Question: which strain along [0001] under uniaxial stress brings the density of Fe2S3 (R-3c) to 5.33 g/cm³, within 0.01 g/cm³? Method: PBEsol in VASP. The choice of setting is limited to -3, -1.5, 0, +1.5 and +3 %.

The first calculation is done at 0 %. It gives 5.25 g/cm³. A value that is too low calls for a change of setting. It is known that stretching a crystal usually lowers its density. This points to -3 %. With -3 %, the value is 5.33 g/cm³. That is within the allowed distance from 5.33 g/cm³. The search is complete.